We look for the pressure that brings the density of Nb5MoB3C3 (P3m1) to 7.842 g/cm³, with a tolerance of 0.010 g/cm³. Each run uses PET-OMAD-S in UPET. Only the settings 0, 2.5, 5 and 7.5 GPa are available for runs.

A first calculation at 0 GPa gives 7.706 g/cm³. So far the result is too low. We know that pressure raises the density. This tells us which side to search, and the next run uses 2.5 GPa, which gives 7.775 g/cm³. A straight line through the two latest points meets the target at roughly 4.9 GPa. At 5 GPa, the nearest setting, the result is 7.842 g/cm³. With this result the search is complete.